The aim is to find, among 10 crystals of two elements, a crystal whose density is 2.012 g/cm³ within 0.300 g/cm³. Each candidate is calculated in turn with PBE in the unnamed code.

Each candidate comes with a known mean atomic mass:

| candidate | structure | mean atomic mass (u) |
|---|---|---|
| Ge3P5 | R3m | 46.6 |
| Sb5S2 | R-3m | 96.1 |
| SbC2 | I4/mmm | 48.6 |
| SnSe | I4/mcm | 98.8 |
| B2Se | Cmmm | 33.5 |
| Os2I | Pn-3m | 169.1 |
| Ge2Se | R3m | 74.7 |
| RuMo3 | P-6m2 | 97.2 |
| AlH2 | I4_1/amd | 9.7 |
| PN | Pmc2_1 | 22.5 |

The choice rests on earlier results for crystals of two elements, in which a higher mean atomic mass mostly comes with a higher density.

1. The search starts with Os2I, which gives 9.424 g/cm³.
2. That lies above the target. Choosing a lower mean atomic mass leads to SbC2, at 48.6 u, which gives 4.495 g/cm³.
3. Too high, so the search moves to a lower mean atomic mass. AlH2, at 9.7 u, gives 1.504 g/cm³.
4. Linear estimate from the last two results: a mean atomic mass of about 16.3 u. The closest remaining candidate is PN, at 22.5 u, giving 1.837 g/cm³.

PN gives 1.837 g/cm³, close enough to 2.012 g/cm³, after four runs in all.